# KNaGeF6 (F-43m): adjusting biaxial strain in the (001) plane to reach a chosen volume per atom

Task for KNaGeF6 (F-43m): tune the biaxial strain in the (001) plane until the volume per atom hits 14.79 Å³, within 0.02 Å³. All runs use PBEsol in VASP. The only settings we can calculate are -1.5, -1, -0.5 and 0 %.

Starting point 0 %. Result: 15.11 Å³.

The value so far is too high. Since stretching a crystal usually gives it more volume, the next run moves to −1 %, which gives 14.89 Å³.

From the last two runs a straight line gives roughly −1.45 %. We take −1.5 % as the nearest setting. Result: 14.78 Å³.

That is within the tolerance. The search takes three runs in total.

All runs so far appear here in order:

| strain (%) | volume per atom (Å³) |
|---|---|
| 0 | 15.11 |
| −1 | 14.89 |
| −1.5 | 14.78 |